Finding a suitable lattice parameter c among crystals of space group Imm2 that contain nitrogen

We ask which of 10 crystals of space group Imm2 that contain nitrogen has a lattice parameter c of 4.78 Å, within 0.06 Å. The lattice parameter c is calculated with PBE+D3(BJ) in VASP, one candidate at a time. We start from the mean atomic mass of the candidates, which is known and listed here.

| candidate | mean atomic mass (u) |
|---|---|
| Al3B5N8 | 15.44 |
| In3B5N8 | 31.91 |
| InB3As2N2 | 40.64 |
| AlB7N8 | 13.42 |
| Al4AsPN2 | 30.23 |
| GaB3As2N2 | 35.00 |
| B4AsN3 | 20.02 |
| Ga4PN3 | 43.99 |
| AlB7PN7 | 14.48 |
| AlB3As2N2 | 29.66 |

The choice of candidates is guided by earlier results for crystals of space group Imm2 that contain nitrogen, in which a higher mean atomic mass usually came with a larger lattice parameter c.

The search starts with In3B5N8, whose lattice parameter c is found to be 4.91 Å. As the value is too high, the next candidate should have a lower mean atomic mass. For AlB3As2N2, with 29.66 u, the calculation gives 4.91 Å. Since the value is too high, we move to a crystal with a lower mean atomic mass, namely Al3B5N8 at 15.44 u. Its result is 4.60 Å. This is too low, so a crystal with a higher mean atomic mass is chosen next: B4AsN3, with a mean atomic mass of 20.02 u. It gives 4.83 Å. The search thus ends with this crystal, which matches the target of 4.78 Å within the tolerance. In total it took four runs.